The aim is to establish the biaxial strain in the (0001) plane for which the density of Co9Cu5 (P3m1) lies within 0.02 g/cm³ of 9.60 g/cm³. To this end, runs at several settings were made with PBEsol in the unnamed plane-wave code. The available settings are restricted to -2.4, -1.6, -0.8 and 0 %, and no intermediate values can be computed.

The search begins at -2.4 %, where the value obtained is 9.70 g/cm³. The value obtained so far is too high. Since stretching a crystal usually lowers its density, the next run is made at -1.6 %, which gives 9.59 g/cm³. The result is thus close enough to the target, and the search is complete after two runs. Interpolated between the runs, the exact target of 9.60 g/cm³ lies at approximately -1.673 %.